**Finding the strain along the line at right angles to a shortest lattice vector under uniaxial stress at which Sb2S2O (single layer) has the desired band gap**

Calculations with PBEsol+D3, run in SIESTA 5.4.2, are used to find the strain along the line at right angles to a shortest lattice vector under uniaxial stress that gives Sb2S2O (single layer) a band gap of 1.85 eV within 0.01 eV. Runs can be carried out at the following settings only: 0, +1.2, +2.4 and +4.8 %.

A first run is made at +4.8 %. It gives 1.94 eV.

The first value, obtained at the extreme setting, exceeds the target. Only one side is left open, and the next run, with +2.4 %, gives 1.85 eV. This is within the tolerance, and the search ends here.